**Finding the biaxial strain in the (0001) plane that sets the volume per atom of TaMoSe3S (P3m1)**

Here the biaxial strain in the (0001) plane is varied until the volume per atom of TaMoSe3S (P3m1) lies within 0.070 Å³ of 19.570 Å³. Every run uses PBE+D3(BJ) and the program GPAW. The settings at which a run can be made are -2, -1, 0, +1 and +2 %, and none besides.

Starting at 0 %, the result is 19.859 Å³. It is known that stretching a crystal usually gives it more volume. With the present result too high, that points us towards -2 %, and the calculation there gives 19.205 Å³. Drawing a straight line through the two most recent results, we expect the target near -0.9 %. We therefore run at -1 %, the closest setting to hand, and obtain 19.525 Å³. That result is close enough to the target of 19.570 Å³, and the search ends after three runs.

All of the calculations discussed so far are summarised below, in the order in which they were made.

| strain (%) | volume per atom (Å³) |
|---|---|
| 0 | 19.859 |
| -2 | 19.205 |
| -1 | 19.525 |